VASP 6.6.1 calculations with LDA guide the search. The target is a Fermi velocity of 2.48 ×10⁵ m/s for TiCo3 (Cu3Au type), within 0.01 ×10⁵ m/s. We vary the biaxial strain in the (110) plane. Only a fixed set of settings is available: -3, -1.5, 0, +1.5 and +3 %.

We begin with 0 %. This gives 2.41 ×10⁵ m/s. We fall short of the target. A second run at +1.5 % shows the direction. It gives 2.35 ×10⁵ m/s.

The last two runs give a linear estimate of about −1.7 %. We choose −1.5 %, the closest setting, and find 2.47 ×10⁵ m/s. We are within the tolerance now, and the search stops after three runs.